This search concerns OsP2 (Pnnm) and its ionisation energy. The target is 5.408 eV, with a tolerance of 0.020 eV. The setting to vary is the thickness of a film with (010) faces, and the runs use r2SCAN in the unnamed code. The available settings are limited to 5.9, 8.8, 11.8 and 14.7 Å.

The first run is at 14.7 Å. It gives 5.595 eV. With the starting setting at the edge of what is available and its result above the target, the search can only proceed in one direction. It moves to 8.8 Å, where the calculation returns 5.402 eV. That meets the target of 5.408 eV. No further runs are needed.